Here is a search problem. Which of these 10 crystals that contain zinc has a lattice thermal conductivity at 300 K of 27.1 W/(m K) to within 0.5 W/(m K)? We answer it with UPET 0.3.1 at the PET-OMat-S level, one candidate after another. The table below lists the Debye temperature of each candidate, known from earlier calculations.

| candidate | elastic Debye temperature (K) |
|---|---|
| MgZnCd2O4 (Amm2) | 331 |
| ZnS (P6_3mc) | 358 |
| ZnTe (wurtzite) | 211 |
| MgZn2SeS2 (P3m1) | 306 |
| ZnCu2GeSe4 (I-4) | 269 |
| Zn2CdSeS2 (I-4m2) | 276 |
| Mg2ZnCdTe4 (P3m1) | 181 |
| Zn5HgSe2S4 (P3m1) | 276 |
| Zn5Te4Se (R3m) | 215 |
| MgZnCd2Se4 (Amm2) | 217 |

Among crystals that contain zinc, a higher Debye temperature has mostly gone with a higher lattice thermal conductivity at 300 K in earlier results, which tells us where to look.

1. Our first calculation is for Zn5Te4Se, and it gives a lattice thermal conductivity at 300 K of 7.5 W/(m K).
2. Being below the target, the result points to a higher Debye temperature. For ZnS (Debye temperature 358 K), the calculation gave 26.9 W/(m K).

This crystal meets the target, and we have found it after two runs.